Among 10 films that contain manganese, the aim is one with a surface energy of 1.094 J/m², give or take 0.080 J/m². The surface energy is calculated with MACE-MPA-0 in MACE 0.3.16 for one candidate after another. Earlier calculations already give the mean nearest-neighbour distance of each candidate, as the table shows.

| candidate | crystal structure | film | mean nearest-neighbour distance (Å) |
|---|---|---|---|
| MnFeNi2(100) | I-4m2 | 5.3 Å | 2.456 |
| VMnB2(010) | Amm2 | 4.5 Å | 1.947 |
| MnFe(110) | P4/mmm | 8.6 Å | 2.460 |
| Mn2NiAg(110) | P4/mmm | 6.1 Å | 2.561 |
| MnNiSb(110) | half-Heusler | 10.3 Å | 2.521 |
| MnFeCo2(010) | Imm2 | 6.0 Å | 2.421 |
| V2MnCo(110) | P4/mmm | 8.1 Å | 2.420 |
| MnGe(001) | P2_13 | 9.4 Å | 2.461 |
| MnZnTe2(10-10) | P-3m1 | 7.1 Å | 2.767 |
| BaMnO3(11-20) | P6_3/mmc | 8.6 Å | 2.078 |

Earlier results for films that contain manganese show that those with a larger mean nearest-neighbour distance mostly have a lower surface energy, which helps guide the choice.

A calculation for MnGe(001) opens the search and yields 1.243 J/m². Above the target, then. Next in line is MnNiSb(110), chosen for its larger mean nearest-neighbour distance of 2.521 Å, and it gives 1.091 J/m². That matches the target of 1.094 J/m², so this crystal is the one sought.